Biaxial strain in the (0001) plane as a control parameter for the strain normal to the plane of TaMnB4 (R3m)

The aim was to identify the biaxial strain in the (0001) plane at which TaMnB4 (R3m) has a strain normal to the plane of −0.618 %, within 0.100 %. To this end, MACE-MPA-0 calculations were carried out with MACE 0.3.16. Only the settings -2, -1, +1 and +2 % could be sampled in the calculations.

A first run at −2 % gave 1.205 %. The value obtained so far was too high. Since a crystal that is stretched in a plane usually gets thinner across it, the search moved to −1 %, which gave 0.581 %.

The target is reached at about +0.9 % according to a straight line through the last two results. At +1 %, the closest available setting, −0.559 % was found. The target of −0.618 % is thus met within the tolerance, and the search was concluded after three runs.